### Finding the right strain along [0001] under uniaxial stress for a chosen minimum direct gap in ZnO (wurtzite)

The question here is which strain along [0001] under uniaxial stress brings the minimum direct gap of ZnO (wurtzite) to 1.832 eV, within 0.007 eV. We answer it with G0W0@PBE calculations in VASP 6.6.1. These calculations start from structures that had already been relaxed with another method, PBEsol. Runs are possible at 0, +0.75, +1.5 and +2.25 %, and at no other settings.

At 0 %, the first calculation comes out at 1.855 eV.

The opening run sat at one end of the range of settings, and its value was too high. With only one direction left to explore, we move to +1.5 %, which produces 1.743 eV.

The target lies between the results at 0 % and +1.5 %, so the next run is at +0.75 %, in between. It gives 1.829 eV.

This meets the target of 1.832 eV within the tolerance, so no further runs are needed. In all, the search took three runs.